This search goes through 10 crystals of space group R-3m to find one with a maximum zone-centre phonon frequency without LO shift of 610.2 cm⁻¹ within 20.0 cm⁻¹. The calculations use SevenNet-l3i5+D3(BJ) in SevenNet 0.13.0, one crystal at a time. The following table lists the bulk modulus of each candidate, taken from earlier calculations.

```
candidate,bulk modulus (GPa)
ZrSi5N8,270.07
Si5PbN8,232.82
Mg3Zn2O5,160.85
Sc4InN5,198.91
Sc5Al3N8,216.38
Li3AgF4,74.67
Bi8Se9,37.61
Li3AgBr4,33.85
SrZn3O4,140.61
Zr3Hf2O10,242.73
```

Among crystals of space group R-3m, a higher bulk modulus has mostly gone together with a higher maximum zone-centre phonon frequency without LO shift in earlier results. The search uses this as a guide. The first candidate is SrZn3O4, and its maximum zone-centre phonon frequency without LO shift comes out as 509.1 cm⁻¹. To bring the value up, we go to a higher bulk modulus. The candidate Mg3Zn2O5, at 160.85 GPa, gives 625.4 cm⁻¹. It matches the target of 610.2 cm⁻¹ within the tolerance, and the search stops after two runs.